A search over the pressure for a desired mean nearest-neighbour distance in AlRh (CsCl type)

Calculations with PBEsol in GPAW 26.7.0 are used to find the pressure at which the mean nearest-neighbour distance of AlRh (CsCl type) matches 2.559 Å, with a tolerance of 0.002 Å. Runs were possible at 0, 3, 6 and 12 GPa only, and the discussion below is confined to these settings.

As a starting point, the calculation at 0 GPa gives 2.583 Å.
At 6 GPa, the calculation gives 2.559 Å. This setting was selected because the preceding value was too high and because pressure usually brings the atoms closer together.
The deviation from the target is within the tolerance. The search is accordingly complete after two runs.